# Selecting from crystals with the fluorite structure by lattice parameter a

We have 11 crystals with the fluorite structure and want one with a lattice parameter a of 4.770 Å, within 0.090 Å. The lattice parameter a is calculated for one candidate at a time, with MACE-MPA-0 using MACE. The following table lists the candidates together with their mean atomic mass, which is already known.

| candidate | mean atomic mass (u) |
|---|---|
| ZrO2 | 41.1 |
| SbO2 | 51.3 |
| HfSi2 | 78.2 |
| CaF2 | 26.0 |
| HgSn2 | 146.0 |
| RuO2 | 44.4 |
| CoGe2 | 68.1 |
| ScH2 | 15.7 |
| TiO2 | 26.6 |
| NiMo2 | 83.5 |
| AuBi2 | 205.0 |

Among crystals with the fluorite structure, earlier results show a general pattern: where the mean atomic mass is higher, the lattice parameter a is mostly larger as well. This helps guide the search.

1. Our first choice is HfSi2, and its lattice parameter a turns out to be 6.241 Å.
2. This is too high, so a crystal with a lower mean atomic mass comes next: ScH2, with 15.7 u. It gives 4.764 Å.

This matches the target within the tolerance, so this crystal is the one we were looking for.